Which biaxial strain in the (001) plane sets the volume per atom of AlGa2N3 (Cmc2_1) to a given value

The aim is the biaxial strain in the (001) plane at which AlGa2N3 (Cmc2_1) has a volume per atom of 10.92 Å³ (tolerance 0.02 Å³). Runs were done with PBEsol in VASP 6.6.1. The setting can only take the values -2.4, -1.6, -0.8 and 0 %.

First run, at 0 %: 11.06 Å³. The last value is too high, and stretching a crystal usually gives it more volume. The next setting is therefore -1.6 %, with a result of 10.79 Å³. Fitting a line through the last two results puts the target near -0.83 %. I ran the nearest setting, -0.8 %: 10.93 Å³. That is within the tolerance of the target, so the search stops here after three runs.